# Solution: choosing the share of Ge replaced by Pb that gives GeTe (R3m) its wanted lattice parameter c

Sought is the share of Ge replaced by Pb that brings the lattice parameter c of GeTe (R3m) to 11.092 Å, to within 0.010 Å, as calculated with PBEsol in VASP 6.6.1. Runs can be done only at 0, 50, 75 and 100 %.

To begin, 100 % is tried, giving 11.157 Å. Result of the first run: too high, at an extreme setting. That leaves the settings on one side only. Next: 50 %, which gives 11.065 Å.

By a linear estimate from the last two runs, the target lies near 65 %. The closest setting available, 75 %, gives 11.098 Å. This is within the tolerance, so the search ends here.